### Searching crystals of three elements for a wanted shear modulus

The goal is to find, among 10 crystals of three elements, one with a shear modulus of 32 GPa to within 3 GPa. We compute the shear modulus candidate by candidate, using PBEsol in VASP.

From earlier calculations we already know the volume per atom of each candidate:

| candidate | structure | volume per atom (Å³) |
|---|---|---|
| IrWO5 | Amm2 | 13.05 |
| LiAg5I6 | P31m | 33.21 |
| K3NaI4 | Pm-3m | 40.87 |
| ScAlO3 | R3c | 9.75 |
| CaMg3S4 | Pm-3m | 18.80 |
| ZrHfB2 | P4/mmm | 14.05 |
| Sc2AlIn5 | I4/mmm | 21.18 |
| In4AsP3 | I-42m | 26.08 |
| GeCO4 | I-4 | 11.03 |
| RuWSi2 | Heusler | 13.15 |

Earlier results for crystals of three elements show that those with a larger volume per atom mostly have a lower shear modulus, so we use that to choose.

1. Our first calculation is for ZrHfB2, which comes to 87 GPa.
2. That is too high, so a crystal with a larger volume per atom comes next: LiAg5I6, with a volume per atom of 33.21 Å³. It gives 6 GPa.
3. Drawing a straight line through these two points, the target falls near a volume per atom of 27.06 Å³. Closest among the remaining crystals is In4AsP3 (26.08 Å³), which gives 31 GPa.

So the search is over, since this crystal is the one being looked for.